This search looked for a crystal among 13 crystals that contain sodium whose formation energy was -0.9369 eV/atom to within 0.1000 eV/atom. Each candidate was calculated separately with PBEsol in VASP.

The following values of volume per atom, one per candidate, came from earlier calculations.

```
candidate      structure  volume per atom (Å³)
Na3Cr3GeO8          P2/m                  10.7
NaLa2TaO6         P2_1/c                  13.7
KNaHCl             I-4m2                  23.4
NaBi2        cubic Laves                  33.5
NaTi2BiO6         P4/mmm                  11.5
NaNO2               Imm2                  13.3
KNaTaNbO6          F-43m                  12.5
Na3Ga2Tl3N6          P-6                  15.5
Cs2NaTaS4           Fddd                  34.6
NaLiTaNbO6            C2                  12.9
NaPt2        cubic Laves                  17.4
NaInICl           P4/mmm                  33.2
Na2BeO2           I4/mmm                  12.8
```

The choice was guided by earlier results for crystals that contain sodium: in most of them, a larger volume per atom came with a higher formation energy.

The search began with KNaTaNbO6, whose formation energy came out as -2.6727 eV/atom. The value was too low. The search moved to a larger volume per atom with KNaHCl (23.4 Å³), which gave -0.9868 eV/atom. The tolerance was met with this crystal, and the search ended.